## Screening crystals that contain phosphorus by minimum optical phonon frequency

Of 12 crystals that contain phosphorus, one is sought whose minimum optical phonon frequency is 40.7 cm⁻¹, within 2.0 cm⁻¹. Runs use PET-OMat-S in UPET 0.3.1, one candidate after another. The table lists the volume per atom for each candidate, taken from earlier calculations.

| candidate | structure | volume per atom (Å³) |
|---|---|---|
| Ag3PTe4 | I-42m | 31.313 |
| Li2PtP2O7 | Imma | 13.035 |
| LaPd2P2 | I4/mmm | 17.763 |
| Li3PS4 | I-42m | 19.811 |
| Al5AsP3N | Cm | 18.785 |
| Al3GaInP5 | R3m | 21.915 |
| BaPI | Cc | 37.208 |
| NaSrP | P4/nmm | 33.255 |
| K3GaP2 | C2/c | 37.809 |
| Al4GaP5 | R3m | 20.881 |
| CdCuGe2P4 | I-4 | 21.015 |
| Hf3P4 | I-43d | 17.177 |

In earlier results for crystals that contain phosphorus, the minimum optical phonon frequency was mostly lower where the volume per atom was larger. This rule, limited to crystals that contain phosphorus, informs the selection. For NaSrP, the first candidate, the minimum optical phonon frequency is 54.4 cm⁻¹. Above the target, so the search moves to a larger volume per atom. K3GaP2, with 37.809 Å³, gives 26.2 cm⁻¹. A straight line through the last two results puts the target at a volume per atom of about 35.467 Å³. Of those left, BaPI comes nearest (37.208 Å³) and gives 32.2 cm⁻¹. The search stops here without a result. The target was 40.7 cm⁻¹. Going by the rule and the values gathered, the volume per atom should lie between 33.255 Å³ and 37.208 Å³, yet no candidate still to be tried falls within those bounds. BaPI came closest, at 32.2 cm⁻¹.